### Selection of a crystal with a target transverse speed of sound from crystals of two elements

To find which of 11 crystals of two elements has a transverse speed of sound of 3.488 km/s within 0.080 km/s, calculations with PET-MAD-S 1.6 in UPET 0.3.1 were carried out candidate by candidate.

Earlier calculations have provided the mean nearest-neighbour distance for each candidate. These values are given below.

\begin{tabular}{lrr}
\hline
candidate & structure & mean nearest-neighbour distance (Å) \\
\hline
WMo & Cmmm & 2.74 \\
ZnO & wurtzite & 1.97 \\
Si9Ge & Cm & 2.36 \\
TaN & P-62m & 2.08 \\
Th2Zn & I4/mcm & 3.05 \\
TaC & rock salt & 2.23 \\
Si3Sn & P3m1 & 2.42 \\
NbMo3 & P4/mmm & 2.76 \\
YPt2 & cubic Laves & 2.86 \\
Si5Pb3 & Cm & 2.53 \\
SiGe & Cm & 2.38 \\
\hline
\end{tabular}

Among crystals of two elements, a larger mean nearest-neighbour distance has been found in earlier results to go mostly with a lower transverse speed of sound, and the choice of candidates was guided accordingly.

The calculation for Th2Zn, taken first, gave 1.549 km/s.

This result is too low, so a candidate with a smaller mean nearest-neighbour distance was taken next: Si9Ge, with a mean nearest-neighbour distance of 2.36 Å. It gave 4.530 km/s.

A straight line through the last two results places the target at a mean nearest-neighbour distance of about 2.60 Å. Of the remaining candidates, Si5Pb3 comes nearest (2.53 Å), and it gave 1.603 km/s.

Drawing a straight line through the last two results gives a mean nearest-neighbour distance of about 2.42 Å. Calculation of Si3Sn, the nearest remaining candidate at 2.42 Å, yielded 3.375 km/s.

According to a linear estimate, a mean nearest-neighbour distance of about 2.41 Å is required. The nearest candidate left is SiGe, at 2.38 Å, which gave 3.493 km/s.

Since the result corresponds to the target of 3.488 km/s, this crystal was taken as the one sought.